## Finding the pressure at which KCl (rock salt) reaches a target volume per atom

Target: a volume per atom of 26.95 Å³ for KCl (rock salt), within 0.30 Å³. Setting to vary: pressure. Each value is calculated with r2SCAN+D3(BJ) in GPAW 26.7.0. Runs are possible only at 0, 2, 4 and 8 GPa.

Starting at 8 GPa gives 24.21 Å³. We try 2 GPa next, because the value is too low and pressure lowers the volume per atom. The run gives 27.91 Å³. Draw a straight line through the last two points. It hits the target near 3.6 GPa. The next run is at 4 GPa and gives 26.35 Å³. The neighbours 2 GPa and 4 GPa enclose the target of 26.95 Å³. Still, neither result is within the tolerance. The best available setting is 4 GPa, with 26.35 Å³. A linear estimate places the target at roughly 3.2 GPa.